Below, 12 crystals that contain aluminium are examined one at a time until one has a shear modulus within 2 GPa of 51 GPa. Each shear modulus is calculated with PET-OMat-S in UPET 0.3.1. For each candidate, the mean nearest-neighbour distance from earlier calculations is as follows.

```
candidate,mean nearest-neighbour distance (Å)
Ti2AlAg (P4/mmm),2.812
AlRh (NiAs type),2.585
Ti3Al8 (C2/m),2.726
Al7As2P3N2 (Imm2),2.227
ScAl3GaInN6 (Cm),1.943
Nb3AlC2N2 (Cm),2.157
Sc2Al2InN5 (R3m),2.164
Al7Co (P2/m),2.664
Al2Ga3P4N (R3m),2.243
AlGaB4As6 (Cm),2.160
Mn2AlP (P2_1),2.295
YAl3 (Cu3Au type),3.015
```

For crystals that contain aluminium, earlier results suggest that a larger mean nearest-neighbour distance usually comes with a lower shear modulus, and the search follows this. First we calculate AlGaB4As6, which gives 71 GPa. The value is too high, which points to a larger mean nearest-neighbour distance. The next choice, Al2Ga3P4N at 2.243 Å, yields 46 GPa. A linear estimate from the last two results points to a mean nearest-neighbour distance of about 2.226 Å. The closest candidate left is Al7As2P3N2, at 2.227 Å. It gives 52 GPa. This is the crystal we were looking for, and the search ends here.